# Searching crystals that contain nitrogen for a wanted shear modulus

Our question: which of 11 crystals that contain nitrogen has a shear modulus of 116.6 GPa, within 4.0 GPa? We calculate the shear modulus for one candidate at a time, with GFN1-xTB in tblite 0.8.0. Before we start, here is the mean nearest-neighbour distance of each candidate, taken from earlier calculations.

```
candidate        mean nearest-neighbour distance (Å)
HfTi5C3N3 (Pm)                                  2.08
TiIn3N4 (Pm-3m)                                 2.29
Al5GaP5N (Cm)                                   2.28
GaIn3AsN3 (Cm)                                  2.17
B5P4N (Cm)                                      1.83
B2PN (Amm2)                                     1.57
Ti2VCN2 (C2)                                    1.99
Al4Ga4P7N (Cm)                                  2.32
HfTi5CN5 (P3m1)                                 2.09
ZrSi4GeN8 (R3m)                                 1.89
HfTi3C3N (R3m)                                  2.12
```

Among crystals that contain nitrogen, a larger mean nearest-neighbour distance mostly goes with a lower shear modulus. This guides our choice.

1. Candidate one is HfTi5CN5, with a result of 112.1 GPa.
2. Since the value is too low, a crystal with a smaller mean nearest-neighbour distance is chosen next. This is HfTi5C3N3, with 2.08 Å, and it gives 119.0 GPa.

That is our crystal. In total we made two runs.